# Choosing a crystal with a set maximum gap near the Fermi level from a group of point defects in crystals that contain vanadium

This search looked for a crystal among 9 point defects in crystals that contain vanadium with a maximum gap near the Fermi level of 3.64 eV, within 0.10 eV. The maximum gap near the Fermi level was computed one candidate at a time, with r2SCAN+rVV10 in the unnamed plane-wave code. The table below lists the distance to the site's neighbours of each candidate, taken from earlier calculations.

```
candidate  crystal structure                      defect  mean distance to neighbours (Å)
MgVO3                   Cmcm  Fe-doped, cell of 40 atoms                             1.73
Sr3V2O8                 R-3m  Hf-doped, cell of 26 atoms                             1.91
VFeBi           half-Heusler  Ta-doped, cell of 24 atoms                             2.57
LaVO4                 P2_1/c  Nb-doped, cell of 24 atoms                             1.85
ScVO4                 I4_1/a  Pb-doped, cell of 24 atoms                             2.05
MgVO2                   C2/m  Sr-doped, cell of 32 atoms                             2.31
V2O5                    Pmmn  Se-doped, cell of 28 atoms                             2.12
VCoSi           half-Heusler                      25% Pd                             2.45
BiVO4                 I4_1/a   W-doped, cell of 24 atoms                             1.81
```

Earlier results showed a trend for point defects in crystals that contain vanadium: those with a larger distance to the site's neighbours mostly had a smaller maximum gap near the Fermi level. This guided which candidate was tried.

The first calculation was for Nb-doped LaVO4, and the result was 3.90 eV. This was too high, so a crystal with a larger distance to the site's neighbours was chosen next: Pb-doped ScVO4, whose distance to the site's neighbours was 2.05 Å. It gave 2.39 eV. From a straight line through the last two results, the target corresponded to a distance to the site's neighbours of about 1.88 Å. Among the candidates left, Hf-doped Sr3V2O8 was nearest at 1.91 Å. Its result was 3.59 eV. This was the crystal that was being looked for, so the search ended.